# Adjusting the share of Ni replaced by Cu to set the volume per atom of Ni (fcc)

At which share of Ni replaced by Cu does the volume per atom of Ni (fcc) reach 11.782 Å³, within 0.009 Å³? We answer this with a series of EAM calculations in LAMMPS 22 Jul 2025. Runs were possible at 0, 25, 50, 75 and 100 % and at no other settings, which limits the question to these points.

A first calculation at 0 % gives 10.903 Å³. With the first run at a limit of the range and its value too low, the search could move in one direction only. It turned next to 25 %, and the result was 11.310 Å³. A straight line through the last two runs reaches the target at about 54 %. The nearest available setting is 50 %, which gives 11.552 Å³.

Drawing a straight line through the last two results places the target near 74 %. The run at 75 %, the nearest possible setting, gives 11.763 Å³. The last step went the right way but not far enough, so the next run is at 100 %, further on. It gives 11.810 Å³. The target of 11.782 Å³ falls between the results for 75 % and 100 %, and since no setting lies between these two, the search stops here without success. Of the pair, 75 % comes closest, at 11.763 Å³. A linear estimate between the two gives about 85 %.

For reference, the runs discussed so far are gathered below in the sequence in which they were performed.

```
share replaced (%)  volume per atom (Å³)
0                                 10.903
25                                11.310
50                                11.552
75                                11.763
100                               11.810
```